This section describes a search among 12 crystals of space group R3m for one whose elastic constant C12 equals 89 GPa, within 1 GPa. Each candidate is calculated individually with WC in SIESTA. The volume per atom of each candidate is known from earlier calculations and is listed below.

```
candidate    volume per atom (Å³)
GeTe                       27.018
Zn2AsI                     26.960
Zn3Cd2Se2S3                23.107
Al2AsP                     22.018
Al2SbAs                    26.279
MgGeN2                     12.274
ZnAlSbSe                   26.554
Mg2TeSe                    30.251
Hg2TeSe                    32.095
ZnAlPSe                    21.741
Zn2TeSe                    25.807
GePb2C                     25.587
```

Previous calculations on crystals of space group R3m show a tendency for the elastic constant C12 to be lower when the volume per atom is larger. This tendency informs the choice of the next candidate. Starting with Mg2TeSe, the result obtained is 33 GPa. Being below the target, this result points to a crystal with a smaller volume per atom. MgGeN2, whose volume per atom is 12.274 Å³, gives 89 GPa. This is the crystal that was sought, and the search concludes here.